Search among crystals of space group C2 for a wanted formation energy

The question was which of 12 crystals of space group C2 would give a formation energy of -3.2394 eV/atom, with a tolerance of 0.1000 eV/atom. Candidates were calculated one after the other with PBE in CP2K.

Earlier calculations had given the mean nearest-neighbour distance for every candidate. The values were as follows.

| candidate | mean nearest-neighbour distance (Å) |
|---|---|
| Zr2HfO6 | 1.9537 |
| Ti2GaSeS2 | 2.5070 |
| Nb2ZnCdS7 | 2.3100 |
| ZrTi2O6 | 1.8392 |
| Hf2Si3Ge | 2.6592 |
| TaNbP2 | 2.5390 |
| TiTaSi2Ge2 | 2.6015 |
| SiO2 | 1.6297 |
| LaYNb2O8 | 1.9727 |
| Al2B3Sb5 | 2.3906 |
| LaYTa2O8 | 1.9721 |
| ScInN2 | 2.2655 |

Among crystals of space group C2, earlier results indicated that the formation energy was mostly higher where the mean nearest-neighbour distance was larger. The search was guided by this. First, LaYNb2O8 was calculated, giving a formation energy of -3.1359 eV/atom. Since the value was too high, the next candidate had a smaller mean nearest-neighbour distance. This was Zr2HfO6, with a mean nearest-neighbour distance of 1.9537 Å, and it gave -3.2334 eV/atom. This crystal met the requirement, and no further candidates were checked.